# Mean nearest-neighbour distance of Sn2TeSe (R-3m) as a function of shear strain between [1-100] and [0001]

The question is this. At what shear strain between [1-100] and [0001] does the mean nearest-neighbour distance of Sn2TeSe (R-3m) reach 2.98 Å, within 0.01 Å? We answer it with PET-OMat-S calculations in UPET. We can only run the calculations at 0, +2.25, +4.5 and +6.75 %.

Run one, at 0 %, returns 3.08 Å.
The first setting was the outermost one available. Its value was too high. So the remaining choices all lie on one side. We try +2.25 % next and obtain 3.05 Å.
On a straight line through the last two results, the target lies at about +7.5 %. At +6.75 %, the nearest available setting, we get 2.98 Å.
That is close enough to 2.98 Å. The search stops after three runs.

The table below lists every run described above, in the order in which they were made.

| strain (%) | mean nearest-neighbour distance (Å) |
|---|---|
| 0 | 3.08 |
| 2.25 | 3.05 |
| 6.75 | 2.98 |